# Target change in volume per atom of ZrHfSe2O2 (Pmm2): determination of the required pressure

Sought is the pressure at which ZrHfSe2O2 (Pmm2) has a change in volume per atom of -6.642 %, within 0.200 %. Calculations with PBEsol in VASP 6.6.1 are used. Results can be obtained at 2, 4, 6 and 8 GPa and at no intermediate or additional settings.

The first run, at 2 GPa, gives -1.888 %. A result above the target was obtained at the very first setting, which lay at one end of the range. Only one direction was therefore left open, and 4 GPa was run next, giving -3.633 %. A straight line through the last two runs reaches the target at about 7.4 GPa. The nearest available setting is 8 GPa, which gives -6.760 %. This result lies within the tolerance of the target value, so no further runs were made.